# AlIr (CsCl type): density as controlled by pressure

Target: a density of 13.77 g/cm³ ± 0.02 g/cm³ for AlIr (CsCl type). The setting varied is pressure, and each run is an r2SCAN calculation in GPAW 26.7.0. The available settings are limited to 0, 2.5, 5 and 7.5 GPa.

Run 1 is at 7.5 GPa and gives 13.89 g/cm³. The current value is too high, and pressure raises the density. The search therefore continued with 5 GPa, which produced 13.76 g/cm³. The result falls within the tolerance, which completes the search. By interpolation, the value of exactly 13.77 g/cm³ corresponds to roughly 5.19 GPa.